Target: a minimum direct gap of 1.052 eV for Sc8AlInN10 (R-3m), within 0.005 eV. Variable: pressure. Method: PBEsol in FLEUR. Geometry relaxation was done separately, with PBE. The available settings are limited to 0, 3, 6, 9 and 12 GPa.

First run, at 0 GPa: 1.112 eV. Run one sat at the edge of the available settings and came out too high. With one side left to search, 3 GPa is next. Result: 1.089 eV. From a straight line through the two latest results, the target is expected near 7.8 GPa. At 9 GPa, the nearest setting available, the result is 1.044 eV. Since the target falls between the results at 3 GPa and 9 GPa, the next run is at 6 GPa. It gives 1.067 eV. The search ends without a match. Settings 6 GPa and 9 GPa are adjacent and bracket the target of 1.052 eV. Neither result is within tolerance. Closest: 9 GPa, with 1.044 eV. A straight line between them gives about 8.0 GPa.